The aim is to find which of 12 crystals that contain antimony has a shear modulus of 79.84 GPa, within 2.00 GPa. The shear modulus is calculated with PET-OMat-S in UPET 0.3.1, one candidate at a time.

The table below gives the mean nearest-neighbour distance of each candidate, taken from earlier calculations.

| candidate | mean nearest-neighbour distance (Å) |
|---|---|
| Li2InSb (P4/mmm) | 2.981 |
| MnSb4 (C2/m) | 2.603 |
| Ga5InSb3P3 (Cm) | 2.486 |
| Co2SbAsS2 (P2_1) | 2.337 |
| AlGa5Sb6 (Cm) | 2.689 |
| Ca2Hg2SbAs (P4mm) | 2.854 |
| In4SbAsP2 (P-42m) | 2.652 |
| AlGa5Sb4As2 (Cm) | 2.576 |
| Al2SbAs (Pmc2_1) | 2.540 |
| AlGa2Sb2P (Imm2) | 2.558 |
| Ni2CuSb (Heusler) | 2.589 |
| NiOs3Sb3As5 (Pm) | 2.513 |

Among crystals that contain antimony, a larger mean nearest-neighbour distance has mostly gone together with a lower shear modulus in earlier results, and the search uses this as a guide. The first candidate is In4SbAsP2, and its shear modulus comes out as 26.14 GPa. As the result falls short of the target, we turn to a crystal with a smaller mean nearest-neighbour distance, namely Co2SbAsS2 (2.337 Å), which yields 79.95 GPa. This is the crystal the search was looking for, so no further candidates need to be checked.